For CuAuSnBi (P3m1), the biaxial strain in the (11-20) plane is sought at which its density comes to 10.626 g/cm³, within 0.020 g/cm³, by means of PBE calculations performed with GPAW. Calculations are available only at -2, -1, 0, +1 and +2 %, so the answer can be given only in terms of these settings.

The search begins at +1 %, where the calculation yields 10.546 g/cm³. The present value is too low. Given that stretching a crystal usually lowers its density, the appropriate step is towards 0 %, and the run at that setting returned 10.623 g/cm³. This lies within the tolerance of the target, and the search therefore ends here.